# Tuning the density of states near the Fermi level of NiPtRu2 (P4mm) by biaxial strain in the (001) plane

At which biaxial strain in the (001) plane does NiPtRu2 (P4mm) have a density of states near the Fermi level of 1.36 states/eV per atom, to within 0.01 states/eV per atom? We address this with PBEsol calculations in Elk. Structural relaxation was done separately, using PBE. Calculations could be carried out at -2.4, -1.2, 0, +1.2 and +2.4 % and at no other settings.

The starting point is 0 %. It gives 1.25 states/eV per atom.

The result is below the target. With only one point, the direction is unknown. A run at −1.2 % gives 1.19 states/eV per atom.

A linear estimate from the last two points puts the target near +2.2 %. We run at +2.4 %, the closest setting available. The result is 1.36 states/eV per atom.

This value meets the target of 1.36 states/eV per atom within the tolerance. The search is complete.

All runs are collected in the following table. They appear in the order in which they were carried out.

```
strain (%)  DOS within 0.2 eV of the Fermi level (states/eV per atom)
0                                                                1.25
−1.2                                                             1.19
2.4                                                              1.36
```